This section records a search for the pressure at which the volume per atom of H6C14SN2OF2 (P-1) equals 10.224 Å³ to within 0.070 Å³. All runs used rVV10 in VASP 6.6.1. I can only run the calculation at the following settings: 0, 1, 2, 3 and 4 GPa.

The first run, at 0 GPa, gives 10.765 Å³. The current value is too high. From physics, pressure lowers the volume per atom. The next setting is therefore 2 GPa, and there the value is 9.873 Å³. Taking the last two runs and joining them by a straight line gives about 1.2 GPa for the target. Running 1 GPa, the closest available, gives 10.240 Å³. This is within the tolerance, so I ended the search here.